### The pressure at which AlRh (CsCl type) reaches a desired density

To find where the density of AlRh (CsCl type) comes to 8.32 g/cm³, within 0.01 g/cm³, we vary the pressure and calculate each setting with PBEsol in VASP. We can compute the crystal only at 0, 1.5, 3 and 6 GPa.

Starting at 0 GPa, we get 8.22 g/cm³. The value so far is too low. Since pressure raises the density, the next run moves to 3 GPa, which gives 8.33 g/cm³. This one is within the tolerance, and the search finishes.